Strain along [010] under uniaxial stress as a means of setting the band gap of Si3SnO8 (C2/m)

Calculations with LDA in CP2K 2026.2 are used to locate the strain along [010] under uniaxial stress at which the band gap of Si3SnO8 (C2/m) reaches 3.005 eV to within 0.020 eV. Relaxation of the crystal structures had been carried out earlier, with PBE. Runs are limited to -2, -1, 0, +1 and +2 %, and no intermediate settings are available.

The initial calculation at +2 % yields 2.620 eV. At the extreme setting used first, the value was too low. Settings on one side are therefore the only ones left, and 0 % was tried next. It gave 2.830 eV. From the last two runs, a linear estimate puts the target at roughly −1.7 %. The run at −2 %, the nearest available setting, gives 3.050 eV. The target is bracketed by the runs at −2 % and 0 %. A calculation at −1 %, in between, yields 2.939 eV. None of the available settings gives a result within the tolerance of the target value. The target, 3.005 eV, lies between the results for −2 % and −1 %, which are adjacent settings. The closest result is 3.050 eV, for −2 %, and a straight line between the two results meets the target at about −1.6 %.